Among 10 crystals that contain oxygen, we search for one whose minimum direct gap equals 2.822 eV to within 0.100 eV. Each candidate is calculated in turn with TPSS in Quantum ESPRESSO 7.5. Before these calculations, the crystal structures had been relaxed with HSE06.

The table below lists the mean atomic mass of each candidate, which is already known.

<table>
<tr><th>candidate</th><th>mean atomic mass (u)</th></tr>
<tr><td>KNbO3 (P4mm)</td><td>36.0</td></tr>
<tr><td>ScAlO3 (R-3c)</td><td>24.0</td></tr>
<tr><td>Ba2HfTiO6 (P4mm)</td><td>59.7</td></tr>
<tr><td>Nb2MoO8 (Cmm2)</td><td>37.3</td></tr>
<tr><td>CaSiO3 (cubic perovskite)</td><td>23.2</td></tr>
<tr><td>La2O3 (P-3m1)</td><td>65.2</td></tr>
<tr><td>SiO2 (P4_12_12)</td><td>20.0</td></tr>
<tr><td>LaAlO3 (R-3c)</td><td>42.8</td></tr>
<tr><td>Ba2ZrTiO6 (P4mm)</td><td>51.0</td></tr>
<tr><td>Al2O3 (R-3c)</td><td>20.4</td></tr>
</table>

Within crystals that contain oxygen, earlier results link a higher mean atomic mass to a smaller minimum direct gap in most cases, which offers a guide for the search.

1. Starting with LaAlO3, we obtain a minimum direct gap of 4.154 eV.
2. Being above the target, this result leads us to Ba2HfTiO6, which has a higher mean atomic mass of 59.7 u. The calculation returns 2.788 eV.

The search thus ends with this crystal, which matches the target of 2.822 eV within the tolerance. In total it took two runs.